Among 10 crystals that contain titanium, we want one with a volume per atom of 13.182 Å³, give or take 0.200 Å³. The calculations use CHGNet 0.3.0 in the chgnet package and treat one candidate per run. Each candidate's mean atomic mass is known in advance. The values are:

| candidate | mean atomic mass (u) |
|---|---|
| CaTiO3 (I4/mcm) | 27.19 |
| Ti2SnC (P6_3/mmc) | 56.61 |
| TiRu2PbO6 (R3) | 55.32 |
| TiGa3 (I4/mmm) | 64.26 |
| ZrHfTiMoO8 (P2) | 45.13 |
| LaTiNO2 (Imma) | 46.56 |
| LaTiNO2 (Pmma) | 46.56 |
| HfTi3O8 (Immm) | 37.51 |
| ZrTiO4 (R-3m) | 33.85 |
| Ca2TiNbO6 (P4/mmm) | 31.69 |

To choose the next candidate, the workflow relies on earlier results for crystals that contain titanium: in these, a higher mean atomic mass mostly comes with a larger volume per atom.

Our first calculation, for ZrTiO4, gives a volume per atom of 10.429 Å³. Too low, so we choose a higher mean atomic mass. The next candidate is Ti2SnC (56.61 u), which gives 15.240 Å³. The target lies below this result, so the search continues with HfTi3O8, which has a lower mean atomic mass of 37.51 u. It yields 11.182 Å³. That is too low, so the next candidate has a higher mean atomic mass: TiRu2PbO6, with 55.32 u. It gives 12.090 Å³. The search ends here without a match. Judging from the results so far and the rule that guided the search, the crystal we want should have a mean atomic mass between 55.32 u and 56.61 u, but none of the untried candidates falls in that range. The closest result was that of TiRu2PbO6, at 12.090 Å³.